Finding the right pressure for the minimum direct gap of AlCdS2Cl (P2/m)

Our aim was to tune the pressure until the minimum direct gap of AlCdS2Cl (P2/m) came within 0.02 eV of 2.27 eV. All runs were done in VASP with r2SCAN. Only the settings 0, 1.5, 3 and 4.5 GPa were possible for the runs.

The first run, at 0 GPa, gives 2.06 eV. The value from the first run, at the extreme setting, was too low. With only one direction left to go, we moved on to 3 GPa. This run gave 2.24 eV. We moved in the right direction, just not far enough. Going on to 4.5 GPa gives 2.32 eV. So the search ends without a match. The results for the neighbouring settings 3 GPa and 4.5 GPa bracket 2.27 eV, but both are outside the tolerance. We report 3 GPa, which is closest with 2.24 eV. A straight-line estimate between the two gives about 3.6 GPa.

The table below lists all the runs described above, in the order in which they were made.

```
pressure (GPa)  minimum direct gap (eV)
0                                  2.06
3                                  2.24
4.5                                2.32
```